**Searching crystals that contain phosphorus for a given Young's modulus**

Question: which of 12 crystals that contain phosphorus has a Young's modulus of 118 GPa, within 5 GPa? The Young's modulus is calculated with PET-OMAD-S in UPET, one candidate at a time.

Earlier calculations give the volume per atom of each candidate:

```
candidate             volume per atom (Å³)
GaB2SbP2 (P3m1)                       16.3
In3SbP2 (P3m1)                        28.2
BaMg2P2 (P-3m1)                       24.6
BaCd2P2 (P-3m1)                       24.8
Al3InP4 (R3m)                         21.6
Ta6AsP5 (P-62m)                       15.7
Nb8As5P3 (P1)                         16.6
Al2SbP (P3m1)                         24.5
Al3SbAsP (P3m1)                       23.9
ZnSiAsP (I2_12_12_1)                  20.0
AlGa7As5P3 (Pm)                       21.7
GaBSbP (P3m1)                         18.9
```

Since earlier results for crystals that contain phosphorus mostly pair a larger volume per atom with a lower Young's modulus, the search is guided by the volume per atom.

Starting with Ta6AsP5, the calculation gives 281 GPa. Since the value is too high, the next candidate has a larger volume per atom: BaCd2P2, with 24.8 Å³. Result: 81 GPa. By a straight line through the last two points, the target lies near a volume per atom of 23.1 Å³. Al3SbAsP, with 23.9 Å³, comes closest and gives 84 GPa. The result is below the target. A smaller volume per atom is needed, so AlGa7As5P3 (21.7 Å³) comes next and gives 99 GPa. Linear estimate from the last two results: volume per atom about 18.9 Å³. The nearest remaining candidate, GaBSbP at 18.9 Å³, gives 140 GPa. Drawing a straight line through the last two results gives a volume per atom of about 20.4 Å³. The closest remaining crystal is ZnSiAsP, at 20.0 Å³, with 118 GPa. With this result the target 118 GPa is met, and this crystal is the answer.